# Which strain along [001] under uniaxial stress gives GaIn2Sb2P (I-4m2) the wanted transverse strain

Using r2SCAN in VASP 6.6.1, I searched for the strain along [001] under uniaxial stress at which GaIn2Sb2P (I-4m2) has a transverse strain of 0.52 %, to within 0.07 %. The available runs cover -2, -1, +1 and +2 % and nothing in between.

Starting at −1 %, I obtain 0.33 %. With the value too low, I used what is known from physics: a crystal that is stretched in one direction usually shrinks across it. That pointed me to −2 %, and the run gave 0.67 %. No available setting hits the target of 0.52 % within the tolerance. It lies between the results of −2 % and −1 %, which are next to each other. Of these two, −2 % comes closest, giving 0.67 %. By a straight line between them, the target would be reached at about −1.6 %.